Calculations at the PBE level in Quantum ESPRESSO are used here to find at which biaxial strain in the (0001) plane the band gap of Li2TaNbO6 (R3) equals 3.594 eV, within 0.005 eV. At present, the calculations can be carried out at -2.4, -1.2, 0, +1.2 and +2.4 % only.

The search begins at 0 %, which gives 3.570 eV.

Next comes +2.4 %, because the value is too low and one run alone does not tell which way to go. This gives 3.511 eV.

The linear estimate through the last two points is about -1.0 %. At -1.2 %, the nearest setting available, the result is 3.595 eV.

This lies within the tolerance, so the search ends here.